The aim is to find, among 9 crystals of space group Fddd, a crystal whose band gap equals 4.876 eV to within 0.100 eV. Candidates are evaluated successively by PBE calculations with SIESTA. The mean nearest-neighbour distance of each candidate, known from earlier calculations, is listed below.

```json
[
  {"candidate": "SnO2", "mean nearest-neighbour distance (Å)": 1.9667},
  {"candidate": "Na2SeO4", "mean nearest-neighbour distance (Å)": 1.9086},
  {"candidate": "Na2SO4", "mean nearest-neighbour distance (Å)": 1.7595},
  {"candidate": "GeO2", "mean nearest-neighbour distance (Å)": 1.7649},
  {"candidate": "Cs2NaTaS4", "mean nearest-neighbour distance (Å)": 2.6771},
  {"candidate": "LiAuO", "mean nearest-neighbour distance (Å)": 2.0453},
  {"candidate": "TiSi2", "mean nearest-neighbour distance (Å)": 2.5479},
  {"candidate": "TaSi2", "mean nearest-neighbour distance (Å)": 2.5539},
  {"candidate": "InOF", "mean nearest-neighbour distance (Å)": 2.1839}
]
```

For crystals of space group Fddd, prior data suggest that the mean nearest-neighbour distance and the band gap move in opposite directions: a larger mean nearest-neighbour distance mostly coincides with a smaller band gap. This relation is used to guide the search. We begin with Na2SeO4, for which the band gap comes out as 2.816 eV. The result being too low, the search proceeds to Na2SO4, whose mean nearest-neighbour distance of 1.7595 Å is smaller. It returns 4.938 eV. With this result, the desired crystal has been found after two runs in total.